Among 12 crystals that contain cadmium, we want the one whose formation energy lies within 0.05 eV/atom of -0.45 eV/atom. We calculate the formation energy for one candidate at a time with rev-vdW-DF2, using VASP. The candidates and their known mean atomic mass are listed below.

```json
[
  {"candidate": "CdSn5Se6 (Cmm2)", "mean atomic mass (u)": 98},
  {"candidate": "CdFeCl4 (C2/m)", "mean atomic mass (u)": 52},
  {"candidate": "Cd2Pd (I4/mmm)", "mean atomic mass (u)": 110},
  {"candidate": "CdSiSb2 (R3m)", "mean atomic mass (u)": 96},
  {"candidate": "CdGe2SnO4 (I4mm)", "mean atomic mass (u)": 55},
  {"candidate": "CdPbSeS (P-6m2)", "mean atomic mass (u)": 108},
  {"candidate": "Cd2TeSe (P4mm)", "mean atomic mass (u)": 108},
  {"candidate": "InCd (WC type)", "mean atomic mass (u)": 114},
  {"candidate": "MgCdSn2O4 (Pm)", "mean atomic mass (u)": 55},
  {"candidate": "CdGe2SnTe5 (P3m1)", "mean atomic mass (u)": 113},
  {"candidate": "CdPbS2 (P-6m2)", "mean atomic mass (u)": 96},
  {"candidate": "MgCdSe2 (P4mm)", "mean atomic mass (u)": 74}
]
```

Among crystals that contain cadmium, a higher mean atomic mass has mostly gone with a higher formation energy in earlier results, and this guides which candidate to try next.

Starting with CdSn5Se6, we obtain -0.33 eV/atom.

That is above the target, so the next candidate should have a lower mean atomic mass: CdPbS2, whose mean atomic mass is 96 u. It gives -0.38 eV/atom.

Since the value is too high, the next choice is MgCdSe2, whose mean atomic mass of 74 u is lower. It yields -0.47 eV/atom.

That meets the requirement, and this crystal is the one the search was after. The search took three runs.